We want to find the biaxial strain in the (001) plane at which Ge (diamond) has a longitudinal speed of sound of 4.95 km/s, within 0.01 km/s. The runs are done with PBEsol in Quantum ESPRESSO. Keep in mind that calculations are available only at -1.5, -0.75, 0, +0.75 and +1.5 %, so the answer has to be one of these settings.

A first run at 0 % gives 5.00 km/s. Since the result lies above the target and a single run shows no trend, we add a run at -1.5 %. It gives 5.09 km/s. A straight line through the last two runs reaches the target at about +0.83 %. The nearest available setting is +0.75 %, which gives 4.95 km/s. This is within the tolerance, so the search stops here.

The following table gathers every run from the steps above, in the order they were made.

| strain (%) | longitudinal speed of sound (km/s) |
|---|---|
| 0 | 5.00 |
| -1.5 | 5.09 |
| 0.75 | 4.95 |